Sought: a crystal among 8 crystals that contain arsenic with a minimum direct gap of 0.888 eV, to within 0.040 eV. Calculations use PBEsol+U in VASP 6.6.1, one candidate after another.

The following values of mean nearest-neighbour distance for the candidates come from earlier calculations.

<table>
<tr><th>candidate</th><th>structure</th><th>mean nearest-neighbour distance (Å)</th></tr>
<tr><td>ZnSnAsP</td><td>I2_12_12_1</td><td>2.4162</td></tr>
<tr><td>SrZnCdAs2</td><td>P3m1</td><td>2.7233</td></tr>
<tr><td>LiZnAs</td><td>half-Heusler</td><td>2.5377</td></tr>
<tr><td>FeAsI</td><td>Pmn2_1</td><td>2.4272</td></tr>
<tr><td>LuZn3As2P</td><td>P-6m2</td><td>2.3626</td></tr>
<tr><td>AlCuAsCl</td><td>R3m</td><td>2.3257</td></tr>
<tr><td>MgAs2O6</td><td>C2/m</td><td>1.7408</td></tr>
<tr><td>ZnSiAs2</td><td>I-42d</td><td>2.3820</td></tr>
</table>

Among crystals that contain arsenic, a larger mean nearest-neighbour distance mostly goes with a smaller minimum direct gap, according to earlier results. The choice of candidate follows this. The first candidate is LuZn3As2P, and its minimum direct gap comes out as 1.040 eV. That lies above the target. Choosing a larger mean nearest-neighbour distance leads to FeAsI, at 2.4272 Å, which gives 0.896 eV. This crystal is the one that was looked for, so the search ends here.